Finding the pressure at which YFeNi4Se8 (F-43m) reaches a target maximum atomic spin moment

We look for the pressure at which YFeNi4Se8 (F-43m) has a maximum atomic spin moment of 2.64 μB. A difference of 0.02 μB is allowed. The runs use PBE in VASP. Only a fixed set of settings can be used. These are 0, 1.5, 3, 4.5 and 6 GPa.

We begin with 0 GPa and obtain 2.93 μB.

The first setting lies at the end of the range. Its value is too high. So the search continues on the one side that is left, with 3 GPa. This gives 2.79 μB.

By a straight line through the last two runs, the target lies near 6.2 GPa. The nearest setting is 6 GPa. It yields 2.63 μB.

It is within the tolerance. So three runs were enough to reach the target.